At which pressure does the melting point of TiSi2 (Fddd) reach 1737.67 K, within 20.00 K? We answer this with r2SCAN calculations in VASP 6.6.1. Melting was simulated with a machine-learned potential, and the result corrected to r2SCAN. The choice is limited to 0, 3, 6 and 9 GPa, the only settings at which runs can be made.

Start with 6 GPa: the result is 1990.03 K. That is too high, and one run does not show which way to go, so we try 3 GPa. It gives 1885.97 K. Draw a straight line through the last two results: it hits the target near -1.3 GPa. The nearest setting we can use is 0 GPa, and it gives 1723.73 K. That is close enough to 1737.67 K, so we stop.

The following table summarises each run in the order of calculation.

```
pressure (GPa)  melting point (K)
6                         1990.03
3                         1885.97
0                         1723.73
```